Finding a crystal with a given elastic constant C12 among crystals that contain aluminium

The candidates are 11 crystals that contain aluminium. The goal is an elastic constant C12 of 164 GPa, within 7 GPa. We calculate the elastic constant C12 of one candidate after another, with LDA in Quantum ESPRESSO. The table below gives the volume per atom for each candidate. The values come from earlier calculations.

| candidate | structure | volume per atom (Å³) |
|---|---|---|
| Sc3AlPb | Pm-3m | 24.79 |
| AlCuGe | half-Heusler | 15.99 |
| Al3AsP2 | P3m1 | 20.79 |
| Al2InSb3 | I-4m2 | 29.98 |
| Al3P2N | P3m1 | 16.47 |
| AlP | wurtzite | 20.04 |
| AlRu2W | Heusler | 13.73 |
| ScAlCu2 | Heusler | 13.83 |
| YSc2AlN4 | R3m | 10.95 |
| ScAlO3 | R3c | 9.49 |
| AlN | zinc blende | 10.28 |

For crystals that contain aluminium, those with a larger volume per atom mostly have a lower elastic constant C12. This guides the choice.

ScAlO3 is calculated first. Its elastic constant C12 is 190 GPa. The result is above the target. We pick a crystal with a larger volume per atom. This is YSc2AlN4, at 10.95 Å³. It gives 134 GPa. From the last two results, a straight line points to a volume per atom near 10.17 Å³. AlN is nearest among the rest, at 10.28 Å³. It gives 167 GPa. The result meets 164 GPa. This is the crystal we sought, found after three runs.